### Finding a crystal with a given maximum gap near the Fermi level among point defects in crystals that contain selenium

The aim is to find which of 11 point defects in crystals that contain selenium has a maximum gap near the Fermi level of 0.50 eV, within 0.01 eV. The maximum gap near the Fermi level is calculated with PBE+D3(BJ) in VASP 6.6.1, one candidate at a time.

The table below gives the change in volume per atom of each candidate, taken from earlier calculations.

```json
[
  {"candidate": "Mo2SeS3", "crystal structure": "P3m1", "defect": "F-doped, cell of 24 atoms", "change in volume (%)": -0.924},
  {"candidate": "Mo4Se7S", "crystal structure": "P3m1", "defect": "Sb-doped, cell of 36 atoms", "change in volume (%)": 0.466},
  {"candidate": "HfSn3SeS7", "crystal structure": "Pm", "defect": "In-doped, cell of 24 atoms", "change in volume (%)": -0.589},
  {"candidate": "BiSb3Te3Se3", "crystal structure": "P1", "defect": "Cd-doped, cell of 30 atoms", "change in volume (%)": -1.561},
  {"candidate": "W3MoSe8", "crystal structure": "Pmm2", "defect": "P-doped, cell of 24 atoms", "change in volume (%)": -1.327},
  {"candidate": "Sn2SeS3", "crystal structure": "P3m1", "defect": "12.5% Al", "change in volume (%)": -1.910},
  {"candidate": "Mo2TeSe3", "crystal structure": "P3m1", "defect": "Al-doped, cell of 24 atoms", "change in volume (%)": 1.176},
  {"candidate": "WMo3Se4S4", "crystal structure": "R3m", "defect": "Sb-doped, cell of 24 atoms", "change in volume (%)": -0.093},
  {"candidate": "Hf2SeS3", "crystal structure": "P3m1", "defect": "Sc-doped, −1.5% biaxial strain in the (0001) plane, cell of 24 atoms", "change in volume (%)": -1.330},
  {"candidate": "Mo2TeSe2S", "crystal structure": "P3m1", "defect": "P-doped, cell of 36 atoms", "change in volume (%)": -1.403},
  {"candidate": "WMoTe2Se2", "crystal structure": "P3m1", "defect": "I-doped, cell of 24 atoms", "change in volume (%)": 1.185}
]
```

Previous work on point defects in crystals that contain selenium indicates that a larger change in volume per atom usually accompanies a larger maximum gap near the Fermi level. This relation helps decide which candidate to try next.

The search starts with Sb-doped Mo4Se7S. Its calculated maximum gap near the Fermi level is 0.54 eV. To bring the value down toward the target, we move to a smaller change in volume per atom with Sb-doped WMo3Se4S4, whose change in volume per atom is -0.093 %. Its result is 0.50 eV. The value of 0.50 eV for Sb-doped WMo3Se4S4 satisfies the target of 0.50 eV, and the search is complete after two runs.